ZnCu2GeTe4 (I-42m): finding the right biaxial strain in the (100) plane for a target mean nearest-neighbour distance

So for ZnCu2GeTe4 (I-42m), we're looking for the biaxial strain in the (100) plane where the mean nearest-neighbour distance comes out at 2.595 Å, within 0.001 Å. The runs are PET-OMat-S, done in UPET. The choices are -1, 0, +1 and +2 %. Those are the only settings we can run.

First run: 0 %. Result: 2.604 Å.

Our value is too high. Because stretching a crystal usually moves its atoms apart, the next step is -1 %. It gives 2.596 Å.

That is close enough to 2.595 Å. The search is done after two runs.